## Biaxial strain in the (001) plane required for a target band gap of Li6AsClO5 (F-43m)

Calculations with PBEsol in VASP determine the biaxial strain in the (001) plane at which the band gap of Li6AsClO5 (F-43m) comes to 3.68 eV, within 0.01 eV. Settings other than 0, +0.75, +1.5 and +2.25 % are not available.

First run: 0 %, with 3.79 eV. The first run used an extreme setting and gave a value that is too high, which leaves settings on one side only. The next is +1.5 %, giving 3.72 eV.

By a straight line through the last two results, the target lies at about +2.36 %. Run at the nearest setting, +2.25 %: 3.68 eV. The target 3.68 eV is met within the tolerance, which ends the search after three runs.

The following table collects each run described, in chronological order.

```
strain (%)  band gap (eV)
0                    3.79
1.5                  3.72
2.25                 3.68
```